We want the strain along [111] under uniaxial stress that brings the volume per atom of NiSi2 (fluorite) to 13.142 Å³, with a tolerance of 0.008 Å³. To find it, we run calculations with PET-OMAD-S in UPET at several settings. For this exercise, a calculation can be done at -2, -1, 0, +1 and +2 %, but not in between or beyond these values.

At 0 %, the first calculation gives 13.083 Å³. The current value is too low, and stretching a crystal usually gives it more volume. Both together point to +1 % as the next setting. Running it gives 13.119 Å³. A straight line through the last two runs reaches the target at about +1.6 %. The nearest available setting is +2 %, and it gives 13.159 Å³. No setting meets the target. The neighbouring settings +1 % and +2 % give results on either side of 13.142 Å³, yet both miss the tolerance. Of the two, +2 % comes closest with 13.159 Å³. Drawing a straight line between them, we would expect the target at about +1.6 %.